Calculations with LDA in SIESTA are used to find the strain along [001] under uniaxial stress at which the volume per atom of SnO2 (rutile) comes to 12.249 Å³, within 0.006 Å³. Runs are possible at -2, -1, 0, +1 and +2 %, and not at any setting in between.

At 0 %, the first run yields 12.187 Å³.

Here the value is too low, and stretching a crystal usually gives it more volume. This points to +2 % as the next setting, which yields 12.246 Å³. This is within the tolerance of the target, so the search ends after two runs.